The task is to find the pressure at which AuBi3 (P4/mmm) has a Fermi velocity of 11.22 ×10⁵ m/s, to within 0.02 ×10⁵ m/s. The calculations use PBEsol in VASP. Only the following settings are available for runs: 0, 1, 2, 3 and 4 GPa.

A first calculation at 0 GPa yields 10.82 ×10⁵ m/s. An initial calculation at the limit of the range gave a value below the target. Only settings in one direction are therefore left, and 2 GPa follows with 11.04 ×10⁵ m/s. If the value changes linearly, the target lies at about 3.6 GPa. So we take 4 GPa, the nearest setting, and find 11.21 ×10⁵ m/s. This result is close enough to the target of 11.22 ×10⁵ m/s, and we stop here after three runs.